For 9 films with (010) faces that contain sulfur, the question is which one has an ionisation energy of 6.12 eV, give or take 0.06 eV. The ionisation energy of each candidate is calculated in turn with LDA in VASP 6.6.1.

The table below lists the mean nearest-neighbour distance of each candidate, taken from earlier calculations.

| candidate | crystal structure | film | mean nearest-neighbour distance (Å) |
|---|---|---|---|
| MgZn2TeS2(010) | – | 12 Å, Te at the surface | 2.3425 |
| Na2SO4(010) | Fddd | 4.8 Å | 1.7105 |
| BiSb3Te4S2(010) | Cm | 4.2 Å | 2.6174 |
| ZnCdHgS3(010) | Imm2 | 4.0 Å | 2.3311 |
| K2PtS2(010) | Immm | 13.7 Å | 2.6145 |
| HfSnS3(010) | Pnma | 5.5 Å | 2.4355 |
| MgZn2S3(010) | Cm | 17.2 Å | 2.2981 |
| MgZn2SeS2(010) | – | 12 Å, Se at the surface | 2.3143 |
| Sb4Te3S3(010) | C2/m | 8.2 Å | 2.5749 |

Earlier results for films with (010) faces that contain sulfur show that those with a larger mean nearest-neighbour distance mostly have a lower ionisation energy. This guides the choice of candidates.

The first candidate is MgZn2TeS2(010), and its ionisation energy comes out as 4.71 eV.

Since the value is below the target, a candidate with a smaller mean nearest-neighbour distance is chosen: Na2SO4(010), at 1.7105 Å. Its result is 6.71 eV.

Too high. The search turns to MgZn2SeS2(010), whose mean nearest-neighbour distance of 2.3143 Å is larger, and finds 5.80 eV.

With the result too low, MgZn2S3(010) follows, having a smaller mean nearest-neighbour distance of 2.2981 Å. It gives 6.14 eV.

This crystal is the one that was looked for, found after four runs.